## A target volume per atom among crystals of space group C2/c that contain fluorine

For 10 crystals of space group C2/c that contain fluorine, the question is which one has a volume per atom of 11.0 Å³, give or take 0.2 Å³. The volume per atom of each candidate is calculated in turn with PBE+U in VASP. Below, each candidate is shown with its mean atomic mass, which is available in advance.

| candidate | mean atomic mass (u) |
|---|---|
| CrNiAgF6 | 37 |
| Rb3Mn2O2F7 | 38 |
| CsFeCuF6 | 41 |
| Li3Fe2F7 | 22 |
| Cr2AgPbF9 | 45 |
| MgFeF5 | 25 |
| Li2CrF5 | 20 |
| VNiF5 | 29 |
| Mn2SO4F2 | 27 |
| NaMnCu2F7 | 31 |

The choice of candidates follows a pattern seen in earlier results for crystals of space group C2/c that contain fluorine: a higher mean atomic mass mostly comes with a larger volume per atom.

The search begins with CsFeCuF6, which gives 16.5 Å³.

Since the value is above the target, a candidate with a lower mean atomic mass is chosen: Li2CrF5, at 20 u. Its result is 10.9 Å³.

Here the search is complete. This is the crystal that matches 11.0 Å³.